# Screening point defects in crystals that contain silicon by maximum gap near the Fermi level

Here the target is a maximum gap near the Fermi level of 1.8 eV, within 0.1 eV. There are 12 point defects in crystals that contain silicon to choose from. We work through them one at a time with r2SCAN in GPAW 26.7.0. We start from known values. Earlier calculations give the distance to the site's neighbours listed here for each candidate.

```
candidate	crystal structure	defect	mean distance to neighbours (Å)
TiPtSi	I-4m2	25% Ta, −0.8% biaxial strain in the (001) plane	2.5558
Si3Ge3N8	R3	C-doped, cell of 28 atoms	1.8706
Mg2Si	antifluorite	As-doped, cell of 24 atoms	2.8201
SiGe5N8	Pm	Bi-doped, cell of 28 atoms	2.1285
SiSn	P3m1	8.33% Al	2.6388
Si5Ge2	Imm2	P-doped, cell of 28 atoms	2.3492
SiC	zinc blende	B-doped, cell of 32 atoms	1.7546
SiGe2Sn	I-42d	Sb-doped, cell of 32 atoms	2.7170
SiGe	R-3m	Sn-doped, cell of 32 atoms	2.5481
Si5Ge7	R3	As-doped, cell of 24 atoms	2.4812
SiGe5C6	P31m	6.67% Al	2.0013
Si4PbC5	I-4	5% N	1.9583
```

We use a rule from earlier results for point defects in crystals that contain silicon. A larger distance to the site's neighbours usually comes with a smaller maximum gap near the Fermi level. This guides the choice.

We begin with Sb-doped SiGe2Sn. It gives 0.5 eV.

Too low. The next candidate should have a smaller distance to the site's neighbours. We take SiGe5C6 with 6.67% Al (2.0013 Å), which gives 0.7 eV.

A smaller distance to the site's neighbours should bring the value up. So we try B-doped SiC, at 1.7546 Å. The result is 1.7 eV.

The search ends here. This crystal is the one.